Target: a band gap of 0.93 eV for MoTe2 (single layer), within 0.01 eV. The setting varied is biaxial strain in its plane, and each run uses PBE in FLEUR. All structures were relaxed with PBEsol before these calculations. Runs can be performed only at 0, +1.2, +2.4 and +3.6 %.

At +2.4 %, the first result is 1.01 eV. As the value is too high and the direction is not yet known, the next run is at +3.6 %. It yields 0.92 eV. This is within the tolerance, so the search ends. For exactly 0.93 eV, interpolation between the runs gives a setting of about +3.47 %.